Problem: for ZnCd2Te3 (Cc), which share of Cd replaced by Hg brings the band gap to 0.51 eV within 0.04 eV? Each trial is a PBEsol calculation in VASP. The search is restricted to 0, 25, 50 and 100 %, since no other settings can be run.

We begin at 50 % and obtain 0.29 eV. The value is below the target, but one point gives no direction. A second run at 25 % gives 0.51 eV. Close enough to 0.51 eV, within the tolerance. Done.